# Finding the biaxial strain in the (100) plane that gives WMo (Cmmm) a chosen maximum zone-centre phonon frequency without LO shift

In this search, the setting that changes is the biaxial strain in the (100) plane, and the goal is a maximum zone-centre phonon frequency without LO shift of 254.01 cm⁻¹ for WMo (Cmmm), within 1.00 cm⁻¹. All runs use EAM in LAMMPS. The calculations can only be carried out at a fixed set of settings, namely 0, +0.8, +1.6 and +2.4 %.

The search opens at 0 %, with a result of 266.91 cm⁻¹.

The first run already used a setting at one end of the available range, and its result came out too high. That leaves only settings on one side to try, so the next run uses +1.6 %. It gives 254.18 cm⁻¹.

The target of 254.01 cm⁻¹ has now been reached closely enough, and the search finishes after two runs.